Finding the strain along [0001] under uniaxial stress that gives MoN (P6_3/mmc) the wanted mean nearest-neighbour distance

The aim is to locate the strain along [0001] under uniaxial stress for which MoN (P6_3/mmc) has a mean nearest-neighbour distance of 2.1635 Å, accurate to 0.0007 Å, and MACE 0.3.16 calculations at the MACE-MPA-0 level serve this purpose. Calculations are available only at -0.8, 0, +0.8 and +1.6 %, so the answer has to be drawn from these settings.

The search begins at 0 %, where the result is 2.1589 Å. The result so far was too low, and since stretching a crystal usually moves its atoms apart, the next run used +0.8 %, which gave 2.1638 Å. Since this meets the target of 2.1635 Å within the tolerance, the search ended here, having required two runs in all. Interpolated between the runs, the setting for a value of precisely 2.1635 Å is about +0.751 %.